**Matching a set formation energy within crystals that contain niobium**

One candidate at a time, the formation energy of 11 crystals that contain niobium is calculated with PET-OMat-S in UPET until one comes to -0.13 eV/atom, within 0.03 eV/atom. Candidates and their mean nearest-neighbour distance, from prior calculations:

```
candidate    structure  mean nearest-neighbour distance (Å)
NbW2SiGe5           Cm                               2.6958
YNb                 Cm                               2.9204
NbCrN2           P-6m2                               2.1184
NbMnSb2          P-3m1                               2.7174
NbSi              Cmmm                               2.6032
TaNb2C3         I4/mmm                               2.2348
Sc2TiNbAg4        Pmm2                               2.8937
Sc2HfNbAg4        Pmm2                               2.9141
Na3LiScNbN4         Pm                               2.1924
Sc2Nb2AgAu          P1                               2.8788
Ta2NbCo8Mo        P3m1                               2.4778
```

For crystals that contain niobium, previous results link a larger mean nearest-neighbour distance to a higher formation energy in most cases, which informs the next choice.

The search starts with YNb, which gives 0.28 eV/atom. This is too high, so the next candidate has a smaller mean nearest-neighbour distance: Ta2NbCo8Mo, with 2.4778 Å. It gives -0.14 eV/atom. This is the crystal sought, and the search ends.